## Matching a required maximum zone-centre phonon frequency without LO shift across crystals of space group I-4m2

Which of the 10 crystals of space group I-4m2 has a maximum zone-centre phonon frequency without LO shift of 667.1 cm⁻¹, within 20.0 cm⁻¹? To answer this, candidates were calculated one after another with PET-MAD-S 1.6 in UPET 0.3.1. For reference, the previously calculated volume per atom of each candidate is given in the table.

```
candidate	volume per atom (Å³)
ZnHg4Se5	28.2
ZnHg2Te3	33.0
SnBN2Cl	13.4
HfTiO4	12.7
TiWO4	11.1
Si2Sn	24.7
ScGeSbS4	22.1
KScF4	16.1
ZrSeSN2	15.9
Ga2BSb2As	19.5
```

For crystals of space group I-4m2, previous calculations indicate that those with a larger volume per atom mostly have a lower maximum zone-centre phonon frequency without LO shift, and the next candidate was chosen on this basis.

1. ScGeSbS4 was calculated first, with a maximum zone-centre phonon frequency without LO shift of 307.3 cm⁻¹.
2. Since the value was too low, ZrSeSN2 was calculated next, its volume per atom of 15.9 Å³ being smaller. The result was 655.5 cm⁻¹.

This crystal thus satisfies the target of 667.1 cm⁻¹ and concludes the search.